**Search among crystals that contain oxygen for a wanted density**

The question was which of 13 crystals that contain oxygen would give a density of 5.42 g/cm³, with a tolerance of 0.10 g/cm³. Candidates were calculated one after the other with SevenNet-l3i5 in SevenNet.

The known mean atomic mass of each candidate is given below.

| candidate | mean atomic mass (u) |
|---|---|
| NbSbO5 (Cc) | 42.09 |
| NaLaZr2O6 (Imm2) | 44.03 |
| SrHf2PbO6 (P4/mmm) | 74.78 |
| YTiAl2O6 (P4/mmm) | 28.67 |
| LaY5Ta2O14 (C2/m) | 53.15 |
| Na3AuO3 (P4_2/mnm) | 44.85 |
| LiNO2 (Imm2) | 13.24 |
| Sc3GaO6 (R-3) | 30.06 |
| TiNb2RuO8 (P2/m) | 38.56 |
| HfTiMo2O8 (P2/m) | 45.52 |
| Ta3NbO10 (Pm) | 56.84 |
| Ba2PbBiO6 (C2/m) | 78.68 |
| ZnGeO3 (Cm) | 37.20 |

For crystals that contain oxygen, earlier results had shown that the mean atomic mass and the density mostly rose together, with a higher mean atomic mass giving a higher density. We relied on this when choosing.

1. SrHf2PbO6 was taken first, and its density came out at 8.70 g/cm³.
2. With the result too high, we chose TiNb2RuO8, whose mean atomic mass of 38.56 u was lower. Its calculation gave 5.53 g/cm³.
3. The last two results, joined by a straight line, suggested a mean atomic mass of about 37.30 u. The next run was therefore for ZnGeO3, at 37.20 u, and gave 5.39 g/cm³.

With this result close enough to 5.42 g/cm³, the search among the crystals was complete.